The aim was to find the share of O replaced by F at which the lattice parameter b of SnO2 (Pbcn) reached 5.810 Å, within 0.006 Å. Each run was a PET-OMAD-S calculation in UPET 0.3.1. Only 0, 3.12, 6.25 and 12.5 % were available as settings for the runs.

The first calculation was done at 0 % and gave 5.747 Å. The value from the first run, made at the edge of the available settings, was too low. This left settings on one side only. 3.12 % came next and gave 5.776 Å. From the last two runs, a linear estimate placed the target near 6.8 %. The closest setting that could be used was 6.25 %, where the value was 5.808 Å. This met the target within the tolerance. In all, three runs were made.